The target is a Young's modulus of 251.2 GPa within 4.0 GPa. Candidates are 12 crystals of space group Fd-3m that contain oxygen, calculated successively with PBEsol in the unnamed plane-wave code. The formation energy of each candidate is known from earlier calculations, as listed below.

| candidate | formation energy (eV/atom) |
|---|---|
| La2Zr2O7 | -3.568 |
| Lu2Ge2O7 | -2.685 |
| Sn2As2O7 | -1.171 |
| Sc2Zr2O7 | -3.323 |
| Lu2Ti2O7 | -3.369 |
| Y2Mn2O7 | -2.696 |
| Co3O4 | -1.064 |
| Si2Sb2O7 | -1.912 |
| Lu2Sn2O7 | -2.608 |
| Ti2Sb2O7 | -2.186 |
| Fe3O4 | -1.185 |
| La2Mn2O7 | -2.547 |

Among crystals of space group Fd-3m that contain oxygen, a higher formation energy has mostly gone with a lower Young's modulus in earlier results, and this guides the search.

The calculation begins with Co3O4 and yields 221.2 GPa. The value is too low. Si2Sb2O7, with a lower formation energy (-1.912 eV/atom), gives 248.8 GPa. This crystal fulfils the requirement, and the search is complete after two runs.